# GaCuSe2 (I-42d): lattice parameter c as controlled by pressure

Target: a lattice parameter c of 10.980 Å ± 0.020 Å for GaCuSe2 (I-42d). The setting varied is pressure, and each run is a PBEsol calculation in GPAW. The available settings are limited to 0, 2, 4 and 6 GPa.

Starting at 0 GPa, the value obtained is 11.117 Å. The value so far is too high. Since pressure usually shortens the lattice parameters, the next run used 2 GPa, which gave 11.021 Å. Moving further in the same direction, to 6 GPa, gives 10.858 Å. As the target is bracketed by 2 GPa and 6 GPa, a calculation at the intermediate setting 4 GPa follows, giving 10.935 Å. The search closes with no setting found. 2 GPa gives the closest result, 11.021 Å, and is one of the two neighbouring settings 2 GPa and 4 GPa whose results bracket 10.980 Å. Joining those results with a straight line gives about 3.0 GPa for the target.